# A crystal with a target elastic constant C12 among crystals that contain magnesium

The question is which of 14 crystals that contain magnesium has an elastic constant C12 of 29.65 GPa, within 3.00 GPa. The elastic constant C12 is calculated with PBE+D3 in SIESTA 5.4.2, one candidate at a time. Previous calculations provide the mean nearest-neighbour distance for all candidates, as follows:

| candidate | mean nearest-neighbour distance (Å) |
|---|---|
| RbMgF3 (cubic perovskite) | 2.236 |
| Mg2PI (R3m) | 2.564 |
| Mg2PCl (R3m) | 2.482 |
| Mg2SeS (R3m) | 2.492 |
| MgGeN2 (R3m) | 1.902 |
| MgSnN2 (R3m) | 2.075 |
| CaMgGe (half-Heusler) | 2.918 |
| MgTe (zinc blende) | 2.798 |
| MgSe (rock salt) | 2.747 |
| MgHgS2 (R3m) | 2.483 |
| Mg4TeSe3 (P-43m) | 2.616 |
| MgHgS2 (P-4m2) | 2.481 |
| Mg2CdHg2S5 (I-4m2) | 2.503 |
| MgHgI4 (P-4m2) | 2.819 |

Earlier results for crystals that contain magnesium point to a rule that holds for most of them: a larger mean nearest-neighbour distance goes with a lower elastic constant C12. The candidates were picked on that basis.

I started with Mg2SeS. Its elastic constant C12 comes out as 41.86 GPa. The result is above the target, so I took Mg4TeSe3, with a larger mean nearest-neighbour distance of 2.616 Å. It gives 39.92 GPa. The value is too high, so a larger mean nearest-neighbour distance is needed. MgSe, at 2.747 Å, gives 31.16 GPa. This crystal is the one being sought, so the search ends after three runs.